Identifying a crystal with a chosen band gap among crystals that contain magnesium

We search 9 crystals that contain magnesium for one with a band gap of 1.5 eV to within 0.2 eV, computing each candidate in turn with HSE06 in VASP. The structures used here were obtained from an earlier relaxation with PBEsol. Each candidate's mean atomic mass, known in advance, is given in the table.

| candidate | structure | mean atomic mass (u) |
|---|---|---|
| Mg2Sc2AlGaO8 | Pm | 26 |
| Mg3ZnS4 | R-3m | 33 |
| MgB6 | Pm-3m | 13 |
| MgSc2O4 | R3m | 25 |
| MgNi2Te3 | P6_322 | 87 |
| MgZn2CdO4 | Amm2 | 41 |
| MgH2 | rutile | 9 |
| Mg2Zn3CdS6 | P31m | 46 |
| Mg4ZrSnO8 | P2/m | 31 |

For crystals that contain magnesium, a smaller band gap has mostly been found together with a higher mean atomic mass, and the selection relies on this.

1. The search begins with Mg4ZrSnO8. Its calculated band gap is 5.2 eV.
2. To lower the result, the search moves to a higher mean atomic mass with MgNi2Te3 (87 u), which gives 0.0 eV.
3. This is too low, so a crystal with a lower mean atomic mass follows: Mg2Zn3CdS6, with 46 u. It gives 3.4 eV.

No remaining candidate has a mean atomic mass in the expected range of 46 u to 87 u, a range that follows from the results and the search rule together. The search therefore stops after three runs. The closest result is 0.0 eV, for MgNi2Te3.